Goal: the share of Be replaced by Mg at which the volume per atom of Be5CdTe6 (P31m) reaches 32.482 Å³, within 0.500 Å³. Calculations use optPBE-vdW in VASP 6.6.1. Calculations can be done for 0, 20, 60, 80 and 100 % and for no other settings.

Starting point: 60 %. Result: 30.635 Å³. Below target. With one point the trend is unknown, so 0 % is tried next. Result: 24.969 Å³.

Drawing a straight line through the two latest runs points to about 80 %. So the next run is at 80 %, which gives 32.661 Å³. This is close enough. The search is complete after three runs.